# Target minimum direct gap of ZrTiPb2O6 (I4mm) and the corresponding biaxial strain in the (001) plane

The task is to find the biaxial strain in the (001) plane at which the minimum direct gap of ZrTiPb2O6 (I4mm) reaches 3.599 eV, to within 0.020 eV. Calculations with TASK in GPAW 26.7.0 are used to answer it. Structural relaxation was carried out separately, with r2SCAN, prior to these calculations. The settings that can be calculated are -2.4, -1.6, -0.8 and 0 %. Values in between cannot be run.

The first run, at 0 %, gives 3.496 eV. Because the first setting was at the edge of the range and its value was too low, the remaining settings all lie in one direction. -1.6 % follows and returns 3.735 eV.

Drawing a straight line through the two most recent results puts the target near -0.69 %. At -0.8 %, the closest available setting, the result is 3.601 eV. The value falls within tolerance, which concludes the search after three runs.